We want the biaxial strain in the (0001) plane at which the in-plane stress of Al5GaP6 (P31m) comes to -3.1 GPa, give or take 0.3 GPa, and we are finding it with PBE in the unnamed code. We can carry out the calculations at -1.6, -0.8, +0.8 and +1.6 %, and at no other settings.

The first run, at +1.6 %, gives 2.8 GPa.
Our current value is too high, and more stretching needs more tensile stress. That tells us which side to search, so the next setting was +0.8 %, giving 1.4 GPa.
Drawing a straight line through the last two results puts the target near -1.77 %. We ran the closest available setting, -1.6 %, and got -3.1 GPa.
This meets the target of -3.1 GPa within the tolerance, and the search is finished.